This part looks for a crystal among 11 crystals of four elements whose band gap is 1.410 eV, with a tolerance of 0.100 eV. Candidates are calculated one after the other with PBE, using SIESTA 5.4.2. For each candidate, the mean nearest-neighbour distance has been calculated before, and the values are given in the table below.

| candidate | mean nearest-neighbour distance (Å) |
|---|---|
| AlGaHg2S4 (I-4) | 2.4496 |
| Cs2CuAuO2 (C2/m) | 2.2760 |
| BaZr2PbO6 (Cmmm) | 2.2445 |
| NiIrSiGe (Pmc2_1) | 2.3844 |
| BaTi2PbO6 (R3m) | 2.0393 |
| Ca2TiTaO6 (Fm-3m) | 2.1376 |
| ZnCd4SeS4 (Cm) | 2.5076 |
| NaInSi2O6 (C2/c) | 1.7629 |
| Li2Cu2AgCl5 (C2/m) | 2.3777 |
| In2Au3SnBi3 (P3m1) | 2.9478 |
| TiTa2NbC4 (Cm) | 2.2072 |

For crystals of four elements, previous calculations suggest that a larger mean nearest-neighbour distance usually goes together with a smaller value of the band gap. The search made use of this trend.

The first candidate is BaTi2PbO6, and its band gap comes out as 2.543 eV. The value is too high. The next choice is therefore Cs2CuAuO2, which has a larger mean nearest-neighbour distance of 2.2760 Å, and its result is 1.437 eV. This result is close enough to the target of 1.410 eV, so the search ends with this crystal after two runs.